### Determination of the thickness of a film with (110) faces at which CoSi2 (fluorite) attains a prescribed surface energy

The following question is considered: at which thickness of a film with (110) faces is a surface energy of 1.916 J/m² obtained for CoSi2 (fluorite), within 0.007 J/m²? It is answered by calculations with r2SCAN in the unnamed code. The settings open to calculation are restricted to 3.8, 5.6, 7.5 and 9.4 Å.

At 9.4 Å, the first run yields 1.956 J/m². The first run was made at the outermost setting available, and the value it gave lies above the target. Only settings on one side therefore remain, and the next run is made at 7.5 Å, which gives 1.944 J/m².

The direction of the last step was correct, but its size was too small. At 3.8 Å, further along, 1.808 J/m² is obtained. The results at 3.8 Å and 7.5 Å bracket the target. A run is therefore made at 5.6 Å, between them, and yields 1.920 J/m². The tolerance is thereby met, and no further runs are needed.